### Finding the strain along [010] under uniaxial stress at which ZrTiSi2 (Pmn2_1) reaches a wanted density

We look for the strain along [010] under uniaxial stress at which ZrTiSi2 (Pmn2_1) has a density of 5.131 g/cm³ (to within 0.005 g/cm³), using PET-OMAD-S in UPET. Runs can be performed at -4.5, -3, -1.5 and 0 %, but not at any intermediate setting.

We start at 0 %, which gives 5.097 g/cm³. The result so far is too low. Since stretching a crystal usually lowers its density, we move to -3 %, which gives 5.161 g/cm³. A straight line through the last two runs reaches the target at about -1.6 %. The nearest available setting, -1.5 %, gives 5.128 g/cm³. This matches the target of 5.131 g/cm³ within the tolerance, so the search ends.

All the runs described above appear in the following table, in the order in which they were made.

| strain (%) | density (g/cm³) |
|---|---|
| 0 | 5.097 |
| -3 | 5.161 |
| -1.5 | 5.128 |